We determine, with LDA in CP2K, the biaxial strain in the (001) plane at which ScGaN2 (C2/m) attains a volume per atom of 10.20 Å³ to within 0.02 Å³. Calculations are available only at 0, +1, +2 and +3 %.

Starting at 0 % gives 10.15 Å³. The result so far is too low. Given that stretching a crystal usually gives it more volume, +2 % is run next and yields 10.39 Å³. Bracketed by 0 % and +2 %, the target calls for a run at +1 %, which yields 10.27 Å³. No available setting reaches the target of 10.20 Å³ within tolerance. The results for the neighbours 0 % and +1 % lie on either side, with 0 % closest at 10.15 Å³. A straight line between them meets the target at about +0.4 %.